# Matching a wanted Debye temperature across crystals that contain calcium

Goal: a Debye temperature of 358 K, within 10 K, among 11 crystals that contain calcium. Candidates are calculated singly with MACE-MPA-0 in MACE 0.3.16. The volume per atom of every candidate is already known from earlier calculations. The table lists these values.

```
candidate,volume per atom (Å³)
Ca3BiAs2P (P-6m2),35.85
CaGe2 (CdI2 type),23.31
Ca3ZnO (Pm-3m),22.81
Ca2Ag2SbAs (Pmm2),25.05
CaNbVO6 (P-1),13.58
CaLi4ZnSn2 (R-3m),19.95
SrCaMg4 (P6_3mc),29.85
CaCu2SnSe4 (I-42m),26.44
CaHg (CsCl type),27.51
CaBi2O6 (P4_2/mnm),14.88
Ca2SiGeO6 (Fm-3m),10.05
```

Among crystals that contain calcium, a larger volume per atom mostly goes with a lower Debye temperature, as earlier results show. The search uses this to pick candidates.

For the first candidate, CaGe2, the result is 290 K.

The value falls short of the target. A crystal with a smaller volume per atom is next, Ca3ZnO with 22.81 Å³, and it gives 353 K.

This crystal is the one sought, and the search ends.